**A target band gap among crystals of space group Cc**

The task is to pick from 12 crystals of space group Cc the one whose band gap is 0.913 eV, to within 0.100 eV. Each candidate in turn is calculated with LDA, using SIESTA. The structures were relaxed beforehand with PBEsol. As a guide, here is the known mean atomic mass of every candidate.

```
candidate  mean atomic mass (u)
Mg2SiSnO6                 29.14
Ge2SiN4                   32.77
Al2GaSb3                  81.49
AlGa2As3                  65.20
HfGe2N4                   54.25
Mg2SiGeO6                 24.53
BiSbSe3                  113.53
SiO2                      20.03
Cu2SnS3                   57.00
Ga2Se3                    75.27
HfSiN2O                   50.12
YSbSe3                    89.52
```

Earlier results for crystals of space group Cc link the two properties: a higher mean atomic mass usually means a smaller band gap. We use this to choose.

SiO2 is tried first. Its band gap is 5.755 eV.

The value is too high. Next comes YSbSe3, whose mean atomic mass is higher, at 89.52 u. It gives 0.257 eV.

The last two results, joined by a straight line, point to a mean atomic mass of about 81.23 u. Nearest among the remaining crystals is Al2GaSb3, with 81.49 u. Its result is 0.906 eV.

That matches the target of 0.913 eV. The search ends here.